## Using the thickness of a film with (100) faces to bring the ionisation energy of SrCu2SiS4 (I-42m) to a chosen value

The question was at which thickness of a film with (100) faces the ionisation energy of SrCu2SiS4 (I-42m) would reach 4.82 eV, within 0.01 eV, and we answered it with PBEsol calculations in GPAW 26.7.0. Only the settings 6.1, 9.2, 12.3 and 15.3 Å are admissible for the calculations.

At 15.3 Å, the starting point, the calculation gave 4.79 eV. That first run, at the outermost setting, gave a value that was too low. Nothing lay past it, so we went the other way to 12.3 Å, and the result was 4.82 eV. That fell inside the tolerance, and we were done after two runs.